We wanted to find the pressure at which YC2 (I4/mmm) had a mean nearest-neighbour distance of 1.681 Å, give or take 0.001 Å. For that we ran SevenNet-0 in SevenNet. Only the settings 0, 3, 6 and 12 GPa are admissible for the calculations.

The first run, at 0 GPa, gave 1.687 Å. At this point the value was too high. We knew that pressure usually brings the atoms closer together, so we moved to 3 GPa, which gave 1.681 Å. This was close enough to 1.681 Å, so no further runs were needed.